### Finding the pressure that gives CoNiAsP (Pmm2) a target volume per atom

At what pressure does the volume per atom of CoNiAsP (Pmm2) come to 12.032 Å³, within 0.080 Å³? To find out, we ran PBEsol calculations in VASP at several settings. Because runs can only be done at 0, 4, 8 and 16 GPa, the question has to be settled at one of these settings.

The search begins at 0 GPa, where the value is 12.685 Å³. Our current value is too high. Physics points the way here: pressure lowers the volume per atom. Following that, we moved to 4 GPa and obtained 12.427 Å³.

From a straight line through the previous two points, the target should lie at roughly 10.1 GPa. Running at the nearest setting, 8 GPa, gives 12.196 Å³. The change was in the right direction but not large enough, so the next run at 16 GPa goes further and gives 11.795 Å³. No available setting gives a result within the tolerance. The target, 12.032 Å³, falls between what 8 GPa and 16 GPa produce, and these two are neighbours in the range. Of them, 8 GPa comes closest at 12.196 Å³. Interpolating linearly between the two results puts the target at roughly 11.3 GPa.